The goal here is to find the share of Tl replaced by In at which CsTlI2 (P-3m1) has a band gap of 2.67 eV, within 0.03 eV. We answer this with PBE, using SIESTA. Keep in mind that the settings are fixed in advance. Only 0, 25, 50, 75 and 100 % can be used.

A first calculation at 100 % yields 2.45 eV.

The first run was made at an extreme setting, and the result was below the target. This leaves settings on one side only. We therefore try 50 % next and obtain 2.60 eV.

If we draw a straight line through the last two results, it meets the target at roughly 27 %. We use the closest setting, 25 %, and obtain 2.67 eV.

That is close enough to 2.67 eV, and no further runs are needed.